Among 12 crystals that contain tellurium, one with an effective electron mass of 0.25 mₑ, within 0.02 mₑ, was sought. Candidates were calculated one after another with r2SCAN in GPAW. Structure relaxation had been done earlier with PBEsol.

The table below records the band gap of each candidate, taken from earlier calculations.

```
candidate	structure	band gap (eV)
KYTe2	R-3m	1.56
Li8Te3S	Pm-3m	2.83
HgCdTe2	P3m1	0.34
MgZn2TeS2	P3m1	1.01
Cs2TeI3Cl3	R3m	2.08
CdPbTe2	P3m1	0.95
LiGaTe2	I-42d	2.04
Cs2TeBrCl5	I4mm	2.62
NaLiHgTe2	P-4m2	0.81
Pb4TeSeS2	P3m1	1.11
Sr2PtTeO6	C2/m	2.48
ZnTeO4	F-43m	2.42
```

Among crystals that contain tellurium, a larger band gap had mostly gone with a larger effective electron mass in earlier results. The search used this as a guide, within crystals that contain tellurium only.

1. The search began with Cs2TeI3Cl3, which gave 0.48 mₑ.
2. Too high. A smaller band gap was sought, and Pb4TeSeS2, at 1.11 eV, gave 0.24 mₑ.

With this result inside the tolerance, the crystal was identified and no further candidates were examined. The search used two runs.